### Locating the biaxial strain in the (0001) plane at which YScO3 (P6_3/mmc) reaches a set volume per atom

Find the biaxial strain in the (0001) plane for which the volume per atom of YScO3 (P6_3/mmc) is 13.55 Å³, to within 0.03 Å³. The volume per atom comes from PBE calculations in VASP 6.6.1. The available settings are -1.5, 0, +1.5 and +3 %. There are no runs at any other setting.

The first run is at 0 % and gives 13.77 Å³.

The value so far is too high. Since stretching a crystal usually gives it more volume, the next setting to try is -1.5 %, on the side that this points to. It gives 13.54 Å³. This lies within the tolerance of the target, and the search is done.